## Which of the crystals that contain lutetium has the wanted band gap

We look for a crystal among 15 crystals that contain lutetium with a band gap of 1.78 eV. A deviation of up to 0.10 eV is accepted. Each candidate is calculated separately with CP2K 2026.2 at the PBEsol level.

For each candidate, the mean nearest-neighbour distance is known from earlier calculations. The table lists these values.

```
candidate	structure	mean nearest-neighbour distance (Å)
Lu2TaNbO8	P2	1.96
CsLuS2	R-3m	2.87
LuAl3	Cu3Au type	2.94
La2LuAlO6	P4/mmm	2.10
Lu2GaInO6	P-6m2	2.06
LuPd4P2	P4_2/mnm	2.45
Lu2Ge2O5	P-3m1	2.26
LuZn	CsCl type	2.98
LaLuSe3	C2/m	2.78
LaLuBiAs	R3m	2.98
LuPd2Pb	Heusler	2.92
Lu2AgGe2	P4/mbm	2.70
LuRu	CsCl type	2.85
LuScTi2O7	C2/c	1.88
LuV2BiO8	I-4	1.84
```

The choice is guided by earlier results for crystals that contain lutetium. They show that a larger mean nearest-neighbour distance mostly comes with a smaller band gap.

First up is La2LuAlO6, with a band gap of 0.93 eV. The result is below the target. The next candidate should have a smaller mean nearest-neighbour distance. We take LuV2BiO8, whose mean nearest-neighbour distance is 1.84 Å, and get 2.38 eV. A straight line through the last two results puts the target at a mean nearest-neighbour distance of about 1.95 Å. Of the remaining candidates, Lu2TaNbO8 comes nearest (1.96 Å). It gives 3.45 eV. Against expectation, Lu2TaNbO8 lands further from the target. Other factors besides the mean nearest-neighbour distance play a role. Since the value is too high, we look for a larger mean nearest-neighbour distance. Lu2GaInO6 has 2.06 Å. It gives 1.83 eV. The result is close enough to the target. So this crystal is the one we wanted.